For Ga2CuAuO4 (P-6m2), the pressure giving a volume per atom of 11.74 Å³, to within 0.03 Å³, was sought through a series of calculations with PET-OMat-S in UPET. The available settings were limited to 0, 3, 6 and 9 GPa, and no runs were made at other values.

At 9 GPa, the starting point, the result was 11.31 Å³.
The result up to this point was too low. Because pressure lowers the volume per atom, the setting was changed to 3 GPa. This gave 11.73 Å³.
The result lay within the tolerance around the target of 11.74 Å³, so no further run was made.